## Dependence of the lattice parameter a of Al2Ni2CuPt (P-4m2) on the pressure

Calculations with LDA, performed in SIESTA 5.4.2, are used to find the pressure at which Al2Ni2CuPt (P-4m2) has a lattice parameter a of 4.026 Å, allowing a deviation of 0.010 Å. Calculations are available only at the settings 0, 5, 10 and 20 GPa.

The search begins at 10 GPa, where the result is 3.969 Å. The value so far is too low. Since pressure usually shortens the lattice parameters, the next run used 0 GPa, which gave 4.092 Å. From the last two runs, a linear estimate puts the target at roughly 5.4 GPa. At 5 GPa, the nearest setting available, the result is 4.028 Å. This is close enough to the target of 4.026 Å, and the search stops.